This search goes through 10 crystals that contain tungsten to find one with a formation energy of −2.1177 eV/atom, within 0.0800 eV/atom. The formation energy is calculated with PBE in VASP, one candidate at a time. From earlier calculations we already know the mean nearest-neighbour distance of each candidate. The table lists them.

| candidate | mean nearest-neighbour distance (Å) |
|---|---|
| TaW7 (P-4m2) | 2.62 |
| Hf2NbWO8 (P1) | 2.07 |
| WPb2O5 (C2/m) | 2.00 |
| WO3 (P-42_1m) | 1.81 |
| WSnO5 (Pm) | 1.91 |
| AlWMo2N4 (Cm) | 1.94 |
| HfWN2 (P4/mmm) | 2.22 |
| Ta5W3 (Im-3m) | 2.82 |
| TiTa2WC2N2 (P3m1) | 2.21 |
| TiWCN (Pmm2) | 2.16 |

What do earlier results for crystals that contain tungsten tell us? Mostly, a larger mean nearest-neighbour distance goes together with a higher formation energy, and we will let this guide the choice.

Starting with Ta5W3, the calculation yields −0.0558 eV/atom.

That is too high, so next is a crystal with a smaller mean nearest-neighbour distance: TiWCN, at 2.16 Å. It gives −0.5237 eV/atom.

The value lies above the target. A crystal with a smaller mean nearest-neighbour distance is therefore next: WO3, whose mean nearest-neighbour distance is 1.81 Å. It gives −2.1679 eV/atom.

That value is close enough to the target of −2.1177 eV/atom, and this crystal is the one the search was after. It took three runs.